# Searching crystals of four elements for a crystal with a chosen mean nearest-neighbour distance

The task is to pick out, among 8 crystals of four elements, one with a mean nearest-neighbour distance of 2.5943 Å, within 0.0200 Å. Each candidate is calculated in turn with optB88-vdW in SIESTA 5.4.2.

The table below lists the mean atomic mass of each candidate, which is already known.

\begin{tabular}{lr}
\hline
candidate & mean atomic mass (u) \\
\hline
GaInTeSe (R3m) & 97.8 \\
HfTi3AlN3 (P-6m2) & 48.9 \\
Zn2SiSnO6 (R3) & 37.4 \\
ZnHgSeS (R3m) & 94.3 \\
NbAlPb2O6 (Fm-3m) & 63.0 \\
HfNbSiGe (P2\_1/m) & 93.0 \\
AlGa2Sb2As (Imm2) & 80.8 \\
AlGaInAs3 (P3m1) & 72.7 \\
\hline
\end{tabular}

Among crystals of four elements, the mean atomic mass and the mean nearest-neighbour distance tend to rise together in earlier results, so a higher mean atomic mass points to a larger mean nearest-neighbour distance. This helps decide where to look.

To start with, Zn2SiSnO6 is calculated and gives 1.8904 Å.

Since the value is below the target, the search moves to a crystal with a higher mean atomic mass, namely HfNbSiGe (93.0 u), which gives 2.6016 Å.

This result is close enough to the target of 2.5943 Å, which makes this crystal the one sought.